Setting the minimum direct gap of In5SbP4 (I-4m2) by varying the strain along [001] under uniaxial stress

Calculations with r2SCAN in VASP are used to find the strain along [001] under uniaxial stress at which In5SbP4 (I-4m2) has a minimum direct gap of 0.461 eV, to within 0.007 eV. Calculations are available for -1.5, -0.75, 0, +0.75 and +1.5 % only.

The first calculation, at 0 %, results in 0.427 eV. As the result is too low and its dependence on the setting is not yet known, +1.5 % is tried as a second point. It yields 0.351 eV.

The target is estimated at about -0.67 % by a straight line through the last two points. A run at -0.75 %, the nearest available setting, gives 0.460 eV. This is within the tolerance, and the search is ended.